### A target surface energy among films with (100) faces that contain arsenic

Among 11 films with (100) faces that contain arsenic, a crystal with a surface energy of 0.476 J/m² within 0.020 J/m² is sought. The surface energy is calculated for one candidate at a time, with SevenNet-0 in SevenNet 0.13.0. Values of mean nearest-neighbour distance from earlier calculations are available for all candidates. They are given below.

\begin{tabular}{lrrr}
\hline
candidate & crystal structure & film & mean nearest-neighbour distance (Å) \\
\hline
In3SbAsP(100) & Imm2 & 8.9 Å & 2.65 \\
In5AsP2N2(100) & I-4m2 & 7.9 Å & 2.32 \\
Al3As2P(100) & I-4m2 & 7.9 Å & 2.39 \\
Zn2GeSnAs4(100) & I-4 & 11.5 Å & 2.49 \\
Al2Ga3Sb4As(100) & Imm2 & 4.3 Å & 2.58 \\
Sr4As2O(100) & I4/mmm & 9.6 Å & 2.76 \\
Al5AsP4(100) & I-4 & 4.4 Å & 2.34 \\
Ga5As4P(100) & Imm2 & 6.0 Å & 2.41 \\
RbFeNiAs2(100) & I-4m2 & 5.7 Å & 2.48 \\
Al2Ga3Sb2As3(100) & I-4m2 & 6.3 Å & 2.50 \\
AlGa2Sb2As(100) & I-4m2 & 8.0 Å & 2.70 \\
\hline
\end{tabular}

Earlier results for films with (100) faces that contain arsenic show that those with a larger mean nearest-neighbour distance mostly have a lower surface energy. For films with (100) faces that contain arsenic, this is used to guide the choice.

The search starts with Zn2GeSnAs4(100), which gives 0.534 J/m². A larger mean nearest-neighbour distance is sought because the last value is too high. The candidate Al2Ga3Sb2As3(100) (2.50 Å) is taken and gives 0.468 J/m². The target of 0.476 J/m² is met, so this is the crystal that was looked for.